We want to find the share of Pb replaced by Mg at which PbSe (rock salt) has a shear modulus of 30.0 GPa, give or take 0.4 GPa. To do so, we run calculations with PBEsol in VASP. Only the following settings can be computed: 0, 25, 50, 75 and 100 %.

The first run, at 25 %, gives 31.1 GPa. The value is above the target, but from one run we cannot yet tell which way the setting should change. A second run at 0 % gives 30.1 GPa. The target of 30.0 GPa has now been reached closely enough, and the search finishes after two runs.